The target was a minimum optical phonon frequency of 27.5 cm⁻¹, with a tolerance of 3.0 cm⁻¹, and the candidates were 11 crystals of space group P-4m2. Each run used PET-OMat-S in UPET and covered a single candidate.

The table below lists the bulk modulus of each candidate, taken from earlier calculations.

| candidate | bulk modulus (GPa) |
|---|---|
| Ni2PBr | 69 |
| Zn3Ni3AuPt | 156 |
| Sc2Co3Ru3C2 | 210 |
| Ge2SnPb | 41 |
| Al2AsP | 74 |
| CaCdO2 | 82 |
| HgCdTe2 | 33 |
| Si3Sn | 69 |
| Cu7Ag2Pt3 | 156 |
| WSnS4 | 55 |
| Al2SbP | 63 |

The choice was guided by earlier results for crystals of space group P-4m2: among them, a higher bulk modulus mostly came with a higher minimum optical phonon frequency. For the first candidate, Ni2PBr, the calculation gave 106.0 cm⁻¹. Since the last result was too high, a candidate with a lower bulk modulus was taken. For HgCdTe2 (33 GPa), 26.5 cm⁻¹ was obtained. This crystal met the target within the tolerance, and the search ended after two runs.